Objective: find the pressure at which the lattice parameter c of YSc2Ga3N6 (P3m1) reaches 15.35 Å, within 0.01 Å. Method: SevenNet-0 calculations in SevenNet. The set of permitted settings is 0, 3, 6 and 9 GPa. Runs outside this set are not possible.

Starting at 0 GPa, the calculation gives 15.42 Å.
Pressure usually shortens the lattice parameters. With the value too high, this points to 3 GPa as the next setting. Result: 15.35 Å.
The result meets the target of 15.35 Å within tolerance. The search ends after two runs.